Calculations with PBEsol, performed in VASP, are used to determine the pressure at which TiAl2Bi3O9 (P4/mmm) attains a lattice parameter c of 11.36 Å, to within 0.01 Å. The set of settings at which calculations were possible is limited to 0, 4, 8 and 12 GPa.

A first run is made at 12 GPa, giving 11.22 Å.

Given that the present result is too low, and given that pressure usually shortens the lattice parameters, the appropriate next setting is 4 GPa. It gives 11.36 Å.

Since this agrees with the target of 11.36 Å to within the tolerance, the search concludes after two runs.